The aim is to find which of 11 crystals of three elements has a shear modulus of 156.81 GPa, within 5.00 GPa. The shear modulus is calculated for one candidate at a time, with PET-OMAD-S in UPET. Earlier calculations provide the volume per atom of the candidates. The following table summarises them.

```
candidate  structure  volume per atom (Å³)
Zr2Hf5C7        C2/m                  12.4
Pt8Si3Ge      P4/mmm                  15.6
Ga5Bi3P2        Imm2                  26.3
Ta2NbB6         R-3m                   9.1
V4C3O           Cmmm                   8.8
Nb6AlPt         Pm-3                  16.9
HfHg2Se4         I-4                  28.0
MoSiC2           R3m                  11.4
NbSnC2         P-3m1                  14.4
Cd2AsH        P4/mmm                  17.8
TaW2Mo          Cmm2                  16.0
```

Within crystals of three elements, earlier results show a trend. Those whose volume per atom is larger mostly have a shear modulus that is lower. This trend guides which candidate is taken next.

The first candidate, HfHg2Se4, gives 11.04 GPa.

Since the result is too low, Zr2Hf5C7 is chosen next for its smaller volume per atom of 12.4 Å³. It yields 153.40 GPa.

This crystal is therefore the one that was sought.